Selecting among crystals of space group R-3m that contain carbon a crystal with a prescribed transverse speed of sound

Using MACE-MPA-0 in MACE 0.3.16, the transverse speed of sound is calculated for one candidate after another, in order to find which of 11 crystals of space group R-3m that contain carbon reaches 3.732 km/s within 0.090 km/s.

The volume per atom of each candidate is known from earlier calculations and is listed below.

```
candidate  volume per atom (Å³)
TiCrC2                    8.907
TaCrC2                    9.715
Ta8C5                    12.995
CdCN2                    13.751
Hf5Al2C3                 15.804
Hf2Ti2C3N                11.317
Zr2CO                    12.711
Hf5P4C                   16.531
Zr5As3C2                 17.161
Zr2Ta3C5                 11.881
Nb2V2MoC5                10.275
```

Among crystals of space group R-3m that contain carbon, the transverse speed of sound has in earlier results mostly fallen as the volume per atom rises, and the search is guided accordingly.

The first candidate is Zr5As3C2, whose transverse speed of sound comes out as 3.545 km/s. To raise the result, the search moves to a smaller volume per atom: Hf5Al2C3, with 15.804 Å³, gives 3.232 km/s. For Hf5Al2C3, the result moved in the wrong direction, which shows that the volume per atom is not the sole guide. The search is continued. As the value falls short of the target, the next candidate should have a smaller volume per atom. This is CdCN2, at 13.751 Å³, which gives 2.246 km/s. Against the rule of thumb, the result for CdCN2 lies further from the target. Evidently the volume per atom does not account for everything, and the search goes on. Since the value is too low, a candidate with a smaller volume per atom is chosen, namely TaCrC2 (9.715 Å³). The calculation gives 3.747 km/s. This crystal therefore satisfies the condition, and the search ends after four runs.